# Searching crystals of space group R3m that contain selenium for a desired density

The question here is which of 14 crystals of space group R3m that contain selenium has a density of 6.32 g/cm³ to within 0.20 g/cm³. We calculate the density candidate by candidate with PBEsol, using VASP 6.6.1.

We start from the mean atomic mass, known in advance for all candidates:

\begin{tabular}{lr}
\hline
candidate & mean atomic mass (u) \\
\hline
Mg2Hg6Te6SeS & 133 \\
Cd3Hg4Se3S4 & 107 \\
Cd2Cu3Se2S3 & 67 \\
GeSn3Te3Se & 111 \\
Cd4HgSe5 & 105 \\
AuSbSe2 & 119 \\
Mg4TeSe3 & 58 \\
Cd3HgSe4 & 107 \\
CrCdTeSe & 93 \\
Zn4PbSe5 & 86 \\
Mg2SeS & 40 \\
Cd5Te2SeS2 & 96 \\
CdFeTeSe & 94 \\
ZnHg7Te5Se3 & 147 \\
\hline
\end{tabular}

Among crystals of space group R3m that contain selenium, a higher mean atomic mass has mostly gone together with a higher density in earlier results. This trend guides which candidate we try next.

The first candidate is ZnHg7Te5Se3, with a density of 7.69 g/cm³.

This is too high, so we turn to a crystal with a lower mean atomic mass: AuSbSe2, whose mean atomic mass is 119 u. It gives 8.82 g/cm³.

The result for AuSbSe2 moved away from the target, against the rule of thumb, so the mean atomic mass is not all that matters here. We continue the search. Since the value is too high, the next candidate should have a lower mean atomic mass. We chose Cd2Cu3Se2S3, with 67 u, and found 5.29 g/cm³.

Following a straight line through the previous two results, the target lies at a mean atomic mass of about 82 u. We therefore take Zn4PbSe5, whose mean atomic mass of 86 u is closest among the rest, and obtain 5.76 g/cm³.

This is too low, so we turn to a crystal with a higher mean atomic mass: Cd5Te2SeS2, whose mean atomic mass is 96 u. It gives 5.49 g/cm³.

Against expectation, the value for Cd5Te2SeS2 moved away from the target, so the mean atomic mass is only part of the picture. We continue nonetheless. Since the value is too low, the next candidate should have a higher mean atomic mass. We chose GeSn3Te3Se, with 111 u, and found 6.28 g/cm³.

This meets the target of 6.32 g/cm³ within the tolerance, so the search ends with this crystal.